The aim is to identify, among 14 crystals that contain barium, one with an elastic constant C13 of 17 GPa within 3 GPa, and to this end the candidates are calculated one at a time with SevenNet-0 in SevenNet 0.13.0. The formation energy of each candidate, known from earlier calculations, is listed in the following table.

| candidate | structure | formation energy (eV/atom) |
|---|---|---|
| Ba3HfTi2O9 | P-3m1 | −3.2214 |
| BaHfAl2O6 | P4/mmm | −2.8763 |
| Ba2SnPbO6 | P4/mmm | −1.9731 |
| BaZrNi2Sb2 | R3m | −0.7125 |
| Ba2CuS3 | P-6 | −1.2266 |
| BaTiTe3 | P6_3/mmc | −1.1571 |
| BaSnO2F2 | R3m | −2.3710 |
| BaZrO2 | R3m | −2.3789 |
| Ba4BiSb | I4mm | −0.9241 |
| BaTaSbO6 | P312 | −2.4821 |
| KBa4Sb3O | I4/mcm | −1.3432 |
| Ba2ZnB6O12 | R-3 | −2.5673 |
| Ba2NbSnO6 | P4/mmm | −2.5198 |
| BaIn2AuGe | I4mm | −0.4995 |

For crystals that contain barium, earlier results indicate that a higher formation energy mostly comes with a lower elastic constant C13. This relation is used to direct the search.

For the first candidate, Ba2CuS3, the result is 8 GPa.

The result lies below the target, so the next candidate should have a lower formation energy. This is KBa4Sb3O, whose formation energy is −1.3432 eV/atom, and it yields 15 GPa.

It follows that this is the crystal being looked for, found after two runs.